### Tuning the mean nearest-neighbour distance of W3MoSe6S2 (P3m1) by biaxial strain in the (0001) plane

At which biaxial strain in the (0001) plane does the mean nearest-neighbour distance of W3MoSe6S2 (P3m1) come to 2.503 Å, within 0.001 Å? Calculations with PBE+D3(BJ) in VASP 6.6.1 answer this. Runs are available only at the following settings: -1.6, -0.8, 0, +0.8 and +1.6 %.

At 0 %, the starting point, the result is 2.493 Å.

At this point the value is too low. We know that stretching a crystal usually moves its atoms apart. Following that, the next choice is +1.6 %, and the result is 2.503 Å. That falls within the tolerance, which completes the search in two runs.